**Finding the thickness of a film with (111) faces at which SrH2 (fluorite) reaches a target minimum direct gap**

Calculations with PBEsol in SIESTA 5.4.2 were used to determine the thickness of a film with (111) faces at which SrH2 (fluorite) attains a minimum direct gap of 2.92 eV, within 0.03 eV. Prior to these calculations, all structures were relaxed with PBE. Only the settings 6.8, 10.2, 13.5 and 16.9 Å are accessible in the present set of runs.

At 16.9 Å, the initial calculation yields 2.65 eV. 13.5 Å was tried next, because the first run, made at the end of the range of settings, gave a value that was too low and left candidates on one side only. It gave 2.74 eV. The last step went in the right direction but not far enough, so we continued to 10.2 Å, which gives 2.90 eV. No further settings were tried, as this value falls within the tolerance. The search thus required three runs.